Which biaxial strain in the (010) plane gives Pd2TeSe3 (Pc) a volume per atom of 21.039 Å³, within 0.030 Å³? We find out by calculation with rev-vdW-DF2 in VASP. Only the settings -1.5, -0.75, 0, +0.75 and +1.5 % are open to us.

At 0 %, the first run yields 21.245 Å³.

So far the value is too high. We know that stretching a crystal usually gives it more volume. The search therefore moves to -0.75 %. The result is 21.127 Å³.

A linear estimate from the last two runs points to about -1.31 %. The closest setting we can use is -1.5 %. The result there is 21.031 Å³.

The result is close enough to 21.039 Å³. The search is complete after three runs.